Search for a prescribed formation energy among crystals that contain cadmium

This search identifies, among 9 crystals that contain cadmium, a crystal whose formation energy equals −1.26 eV/atom within 0.04 eV/atom, calculating one candidate at a time (rev-vdW-DF2, VASP 6.6.1).

The volume per atom of each candidate is known from earlier calculations, as listed below.

```
candidate,structure,volume per atom (Å³)
Cd2Si2P3I3,Cm,25.046
CaCdTeO,Cmcm,22.679
InCd,Cmmm,24.567
Cd2Si2As3I3,Cm,26.852
Cd2Si2Sb3I3,Cm,29.487
CdPbSeS,R3m,24.720
CdSn3O4,Cm,16.517
Mg2CdSnSe4,Pmm2,27.614
ZnCdO2,P4/mmm,12.277
```

The choice is guided by earlier results for crystals that contain cadmium: those with a larger volume per atom mostly have a higher formation energy.

1. The first candidate, CdPbSeS, gives −0.54 eV/atom.
2. This is too high, so a crystal with a smaller volume per atom follows: CdSn3O4 (16.517 Å³), giving −1.25 eV/atom.

This crystal meets the target of −1.26 eV/atom, ending the search after two runs.